## Finding the biaxial strain in the (10-10) plane at which Mn3PtN (R-3m) has a desired density of states near the Fermi level

The aim was to find the biaxial strain in the (10-10) plane at which Mn3PtN (R-3m) attained a density of states near the Fermi level of 1.103 states/eV per atom within 0.004 states/eV per atom. Calculations were performed with PBEsol in VASP. Only the settings 0, +1, +2 and +3 % were available for the calculations.

A first calculation was performed at 0 % and yielded 1.191 states/eV per atom. An extreme setting was used first, and its result was too high. This left settings on one side only. Of these, +2 % was calculated next, with a result of 1.121 states/eV per atom. The previous step moved toward the target without reaching it. A run further along, at +3 %, yielded 1.103 states/eV per atom. This met the target of 1.103 states/eV per atom within the tolerance, completing the search after three runs.